The task is to tune the thickness of a hydrogen-capped film with (10-10) faces for SiC (wurtzite) until its band gap is 2.747 eV, give or take 0.040 eV. Each run is a PBE calculation in Quantum ESPRESSO. Before these calculations, the structures had been relaxed with PBEsol. Only 5.3, 8, 10.7 and 13.3 Å can be used as settings.

First run: 8 Å. Result: 2.974 eV. That is above the target. A single run cannot tell the direction, so we also try 13.3 Å. It gives 2.615 eV. The runs at 8 Å and 13.3 Å lie on opposite sides of the target. A setting between them, 10.7 Å, gives 2.745 eV. This meets the target of 2.747 eV. The search took three runs.